# Control of minimum direct gap in HfS3 (P2_1/m) by strain along [010] under uniaxial stress

At which strain along [010] under uniaxial stress does the minimum direct gap of HfS3 (P2_1/m) come to 1.083 eV, within 0.004 eV? Calculations with PBEsol, performed in VASP 6.6.1, are used to answer this. Structural relaxation was carried out in advance with HSE06+D3, not with the method used for the values reported here. Calculations are available only at the following settings: -0.5, 0, +0.5 and +1 %.

The first run, at 0 %, gives 1.025 eV.

Since the result falls short of the target and the direction is not yet known, a further run is made at +1 %, giving 1.080 eV. This satisfies the tolerance, and the search is concluded.